The target is a mean nearest-neighbour distance of 2.301 Å for SnSO (P2_13), within 0.001 Å. The setting to vary is the strain along [110] under uniaxial stress. Each run uses PET-OMat-S in UPET 0.3.1. Runs are possible only at 0, +1, +2 and +3 %.

Start at +1 %. The result is 2.315 Å. The value is above the target. The direction is not yet known. A second run at +2 % gives 2.309 Å. The last two runs give a straight line. It reaches the target at about +3.3 %. We run at +3 %, the nearest setting, and get 2.301 Å. This meets the target 2.301 Å. No further runs are needed.